Searching among tin vacancies for a given defect formation energy

Here we search 13 tin vacancies for a defect formation energy of 2.05 eV, allowing 0.20 eV either way. Every calculation is a PBEsol run in GPAW, made for one candidate before moving on. The table below gives the outward shift of the neighbours of each candidate, taken from earlier calculations.

```
candidate,crystal structure,defect,mean outward shift of neighbours (Å)
Ge5Sn3,R3m,"Sn vacancy (site 1 of 3), cell of 31 atoms",-0.5
Si5Sn3,Amm2,"Sn vacancy (next to 3 Si and 1 Sn), cell of 31 atoms",-0.6
SiGe7Sn4,P3m1,"Sn vacancy (site 2 of 4), cell of 35 atoms",-0.6
Ge5Sn,P2/m,"Sn vacancy, cell of 23 atoms",-0.3
GeSnO4,Pmn2_1,"Sn vacancy, cell of 23 atoms",0.0
SnSeS,R3m,"Sn vacancy (site 2 of 2), cell of 23 atoms",0.0
Sn2SeS3,Imm2,"Sn vacancy (next to 5 S and 1 Se), cell of 23 atoms",-0.4
Si7Sn,Pm,"Sn vacancy, −1% biaxial strain in the (001) plane, cell of 31 atoms",-0.5
Si3Sn,R3m,"Sn vacancy, cell of 27 atoms",-0.6
Cs2SnI3Cl3,R3m,"Sn vacancy, cell of 35 atoms",0.4
Si2Ge3Sn,I-4m2,"Sn vacancy, cell of 29 atoms",-0.5
Si7GeSn4,Pm,"Sn vacancy (site 3 of 4), cell of 23 atoms",-0.3
SiSnC2,P3m1,"Sn vacancy (site 2 of 2), cell of 31 atoms",0.1
```

In earlier results for tin vacancies, those with a larger outward shift of the neighbours have mostly had a higher defect formation energy, so we choose candidates with this in mind.

We begin with the Sn vacancy in SiSnC2, and its defect formation energy is found to be 5.85 eV. To bring the value down, we move to the Sn vacancy in Ge5Sn, whose outward shift of the neighbours of -0.3 Å is smaller. Its result is 2.38 eV. That is too high, so we turn to a crystal with a smaller outward shift of the neighbours: the Sn vacancy in Ge5Sn3, whose outward shift of the neighbours is -0.5 Å. It gives 2.36 eV. Too high, so a smaller outward shift of the neighbours is wanted. We take the Sn vacancy in Si5Sn3 (-0.6 Å), which yields 2.08 eV. This is the crystal we were looking for, so the search ends here.